At what biaxial strain in the (0001) plane does the band gap of MoS2 (P6_3/mmc) reach 0.80 eV, within 0.01 eV? We answer this with PBE+D3(BJ) calculations in VASP. Runs are limited to -2, -1, 0, +1 and +2 %, and no intermediate settings are available.

The first run, at 0 %, gives 0.78 eV. This is too low, and a single run does not show which way to go, so a second run is made at -1 %. It gives 0.80 eV. With this, the target of 0.80 eV is met within the tolerance, and the search stops here.